## Matching a required work function within films that contain germanium

We search 14 films that contain germanium for one with a work function of 4.342 eV to within 0.030 eV, computing each candidate in turn with PBEsol in GPAW.

The candidates and their mean nearest-neighbour distance, as obtained in earlier calculations, are:

| candidate | crystal structure | film | mean nearest-neighbour distance (Å) |
|---|---|---|---|
| Ti5Si2Ge8(010) | – | 11 Å, Si at the surface | 2.587 |
| W3Mo3Ge4P2(10-10) | – | 8 Å, P at the surface | 2.479 |
| ZrHfSiGe(100) | Pmn2_1 | 5.7 Å | 2.574 |
| NbGe2(001) | I4/mmm | 17.0 Å | 2.687 |
| CoNiSiGe(110) | Pmm2 | 6.7 Å | 2.320 |
| VGeSn(010) | Fdd2 | 9.0 Å | 2.593 |
| CoPtSiGe(100) | Pmn2_1 | 3.5 Å | 2.313 |
| LaIrGe3(100) | I4mm | 4.4 Å | 2.600 |
| AuGe2(311) | fluorite | 5.6 Å | 2.572 |
| NiPdGe(001) | P4/nmm | 12.4 Å | 2.418 |
| Cu2GeSe3(010) | Cc | 5.9 Å | 2.380 |
| Ti2SiGe(100) | Pmn2_1 | 7.3 Å | 2.483 |
| Ni2SiGe(110) | Pmm2 | 9.0 Å | 2.322 |
| ScAuGe(10-10) | P6_3mc | 3.7 Å | 2.631 |

Among films that contain germanium, previous calculations indicate that those with a larger mean nearest-neighbour distance tend to have a smaller work function. The search uses this trend. For CoNiSiGe(110), the first candidate, the work function comes out as 4.802 eV. The value is too high. Next comes W3Mo3Ge4P2(10-10), with a larger mean nearest-neighbour distance of 2.479 Å, giving 4.743 eV. This is too high, so a crystal with a larger mean nearest-neighbour distance follows: LaIrGe3(100), with 2.600 Å. It gives 4.301 eV. The last two results, joined by a straight line, point to a mean nearest-neighbour distance of roughly 2.589 Å. Ti5Si2Ge8(010), with 2.587 Å, is nearest among those left and returns 4.661 eV. The result exceeds the target. We turn to VGeSn(010), whose mean nearest-neighbour distance is larger at 2.593 Å, and obtain 4.337 eV. This crystal meets the target of 4.342 eV within the tolerance, so the search stops here.